## Finding the biaxial strain in the (10-10) plane that gives Mg2AsI (P3m1) a target density

This search asks at which biaxial strain in the (10-10) plane the density of Mg2AsI (P3m1) reaches 3.991 g/cm³, within 0.006 g/cm³. PBEsol calculations in VASP answer it. A run is possible at -2.25, -1.5, -0.75 and 0 %, and at no setting in between or beyond.

Starting at 0 %, the calculation gives 3.946 g/cm³. So far the result is too low. Because stretching a crystal usually lowers its density, the next run uses -1.5 % and obtains 4.032 g/cm³. Drawing a straight line through the last two results, we expect the target at about -0.78 %. The run at -0.75 %, the nearest option, yields 3.989 g/cm³. That meets the target: at -0.75 %, the result is 3.989 g/cm³.